The minimum direct gap of crystals that contain carbon and the search for a target value

For a set of 9 crystals that contain carbon, the task is to find one with a minimum direct gap of 0.68 eV, within 0.10 eV. Candidates are calculated one by one with LDA in SIESTA. The table below lists the volume per atom of every candidate, taken from earlier calculations.

| candidate | structure | volume per atom (Å³) |
|---|---|---|
| ZrSi3C4 | P3m1 | 11.6 |
| MgSiSeC | R3m | 18.2 |
| NaZnCO3F | P-6m2 | 10.7 |
| Al4C3 | R-3m | 11.3 |
| CdCO3 | R-3c | 11.0 |
| SiSn5C6 | P31m | 14.8 |
| CuTeCN | P6_3mc | 22.5 |
| CO2 | P6_222 | 8.0 |
| HfSi3C4 | P3m1 | 11.5 |

The choice was guided by earlier results for crystals that contain carbon, among which those with a larger volume per atom mostly have a smaller minimum direct gap.

The first candidate is ZrSi3C4, and its minimum direct gap comes out as 0.48 eV. The result is below the target, so we choose a crystal with a smaller volume per atom, namely CdCO3 (11.0 Å³). It gives 3.91 eV. Too high, so a crystal with a larger volume per atom is tried: HfSi3C4, at 11.5 Å³, which gives 0.88 eV. From the results so far and the rule that guided the search, the wanted crystal should have a volume per atom between 11.5 Å³ and 11.6 Å³. None of the untried candidates lies in this range. The closest result was that of HfSi3C4, with 0.88 eV.